Tuning the mean nearest-neighbour distance of NiPtW2 (Pmmm) by biaxial strain in the (001) plane

This entry seeks the biaxial strain in the (001) plane at which NiPtW2 (Pmmm) has a mean nearest-neighbour distance of 2.6194 Å. A deviation of 0.0007 Å is accepted. The runs use PBE in SIESTA 5.4.2. Runs are available only at the following settings: 0, +0.5, +1 and +1.5 %.

Starting at 0 % gives a value of 2.6293 Å. The first setting tried was the outermost one available. The value it produced was too high. Only one direction is left open. The next run uses +1 % and returns 2.6198 Å. This is close enough to the target. No further runs are needed.